### Searching crystals of space group P4/nmm for a given c-axis phonon-limited resistivity at 300 K

Among 12 crystals of space group P4/nmm, which one has a c-axis phonon-limited resistivity at 300 K of 28.69 μΩ cm, within 3.00 μΩ cm? I find out with PBEsol calculations in the unnamed plane-wave code, one crystal at a time. Here is the Drude plasma energy of each candidate, as known from previous calculations.

| candidate | Drude plasma energy (eV) |
|---|---|
| HfTiSi | 3.86 |
| PdRu | 7.20 |
| LaRuSi | 3.58 |
| ZrTaSi | 4.15 |
| TaRuGe | 4.30 |
| TiAu | 4.02 |
| Nb2Pd | 4.91 |
| ScHfAl | 2.80 |
| ScTiSi | 2.80 |
| ZrS | 6.33 |
| TaSiP | 2.67 |
| TiCuW | 4.53 |

I choose the candidates using a trend from earlier results: among crystals of space group P4/nmm, the c-axis phonon-limited resistivity at 300 K is mostly lower where the Drude plasma energy is higher.

I start with LaRuSi. The calculation gives 35.56 μΩ cm.

Since the value is too high, I move to HfTiSi, whose Drude plasma energy is higher at 3.86 eV. The result is 54.54 μΩ cm.

The result for HfTiSi moved away from the target, against the rule of thumb, so Drude plasma energy is not all that counts. I continue the search. I need a lower value, so I go to a crystal with a higher Drude plasma energy. For Nb2Pd, with 4.91 eV, I get 30.76 μΩ cm.

That fits 28.69 μΩ cm within the tolerance, and the search ends after three runs.